The task is to find the share of F replaced by Cl at which the volume per atom of BiF3 (ReO3 type) reaches 27.837 Å³, within 0.800 Å³. This is determined by calculations with r2SCAN in VASP 6.6.1. Calculations are available only at the following settings: 0, 33.3, 66.7, 83.3 and 100 %.

At 66.7 %, the calculated value is 32.886 Å³.

The result exceeds the target. A second run at 0 %, needed to establish the direction, yields 23.232 Å³.

A linear estimate from the last two points puts the target near 32 %. The run at 33.3 %, the closest available setting, gives 27.622 Å³.

Result: 33.3 %, with 27.622 Å³. The target of 27.837 Å³ is met after three runs.